# Matching a chosen minimum direct gap within crystals of space group Pm

Runs with HSE06@PBE in GPAW are made on 10 crystals of space group Pm, one candidate at a time, to find one with a minimum direct gap of 1.452 eV to within 0.040 eV. The geometries used here come from an earlier relaxation with rVV10.

The mean atomic mass is available for all the candidates, as follows.

```
candidate	mean atomic mass (u)
Sn2Pb6Te3Se5	141.14
WMo3O12	41.48
Ge4Te2SeS	82.09
Sn4TeSeS2	93.19
Ge4Sn4TeSe7	90.36
Pb4Te2SeS	149.38
Ge4Se3S	69.94
WMo3S12	53.53
Ge3SnSe2S2	69.83
Ge2Pb2TeSe2S	109.66
```

Earlier results for crystals of space group Pm show that those with a higher mean atomic mass mostly have a smaller minimum direct gap, which guides the choice here. The calculation for Sn4TeSeS2, the first candidate, gives 1.053 eV. Below target, hence a candidate with a lower mean atomic mass: Ge4Te2SeS, with 82.09 u, giving 1.151 eV. A straight line through the last two results puts the target at a mean atomic mass of about 48.00 u. Of those left, WMo3S12 (53.53 u) is nearest, and it gives 1.877 eV. By a linear estimate the target sits at a mean atomic mass of about 70.25 u, so the next candidate is Ge4Se3S, with 69.94 u, the nearest of those left. Result: 1.662 eV. Stopping here. The target was 1.452 eV, and the results together with the guiding rule put the mean atomic mass between 69.94 u and 82.09 u. No candidate still to be tried falls within that window. The nearest we got was Ge4Se3S's value of 1.662 eV.